An elastic constant C13 of 63.75 GPa, with a tolerance of 4.00 GPa, is to be found among 12 crystals of four elements. Each candidate is calculated separately with PET-OMAD-S in UPET.

The following table lists the previously calculated mean nearest-neighbour distance of each candidate.

```
candidate   structure  mean nearest-neighbour distance (Å)
ScAgSeS           R3m                                 2.64
Li2Ga2InAs       P3m1                                 2.70
Zn5CdTe3S3       P3m1                                 2.44
Al2InSbAs2      I-4m2                                 2.54
Y6ScGaN8         R-3m                                 2.35
SrZnCuGe2       I-4m2                                 2.66
AlAg2Ru2As       P4mm                                 2.49
Zr2Si2SeS        P4mm                                 2.63
TiTa4WC6         P3m1                                 2.19
AlIn4As3N2        R3m                                 2.33
Zn2PbSbP         P4mm                                 2.67
PdPt3SiGe3       I4mm                                 2.50
```

The choice was guided by a trend seen in earlier results for crystals of four elements: a larger mean nearest-neighbour distance mostly comes with a lower elastic constant C13.

For AlAg2Ru2As, taken as the first candidate, 107.21 GPa is obtained.

To bring the result down, Zr2Si2SeS was tried, having a larger mean nearest-neighbour distance of 2.63 Å. It gives 75.10 GPa.

A linear estimate from the last two results places the target near a mean nearest-neighbour distance of 2.68 Å. The closest remaining candidate is Zn2PbSbP, at 2.67 Å, which gives 40.84 GPa.

From a straight line through the two most recent results, a mean nearest-neighbour distance of about 2.64 Å is expected to meet the target. ScAgSeS, with 2.64 Å, is nearest among those left and yields 64.32 GPa.

This crystal meets the tolerance and is the one that was looked for.